A target maximum zone-centre phonon frequency without LO shift among crystals that contain tellurium

Among 10 crystals that contain tellurium I want to find one with a maximum zone-centre phonon frequency without LO shift of 213.2 cm⁻¹, within 9.0 cm⁻¹. The maximum zone-centre phonon frequency without LO shift is computed with PET-OMAD-S in UPET for one candidate after another.

For each candidate the mean nearest-neighbour distance is already available from earlier calculations. I list them here.

| candidate | structure | mean nearest-neighbour distance (Å) |
|---|---|---|
| Hg2TeS | P-4m2 | 2.6359 |
| In3Te2S | P-3m1 | 2.9350 |
| GaIn2Te3 | P-3m1 | 3.0019 |
| ZnCd3Te4 | P3m1 | 2.7451 |
| GaIn3Te3Se | Cm | 2.9213 |
| Zn2TeSe | R3m | 2.4889 |
| ZnCd4HgTe4Se2 | P3m1 | 2.6944 |
| KYTe2 | R-3m | 3.1666 |
| Mg4Te2SeS | R3m | 2.5949 |
| TeSeO6 | P6/mmm | 1.8738 |

I rely on a pattern seen earlier for crystals that contain tellurium: those with a larger mean nearest-neighbour distance mostly show a lower maximum zone-centre phonon frequency without LO shift.

For ZnCd3Te4, the first candidate, I find 180.8 cm⁻¹.

The value falls short, so I look for a smaller mean nearest-neighbour distance and pick ZnCd4HgTe4Se2, at 2.6944 Å. Its result is 189.2 cm⁻¹.

That is too low, so I turn to a crystal with a smaller mean nearest-neighbour distance: Hg2TeS, at 2.6359 Å. It gives 208.2 cm⁻¹.

That is within the tolerance, so this is the crystal I was looking for.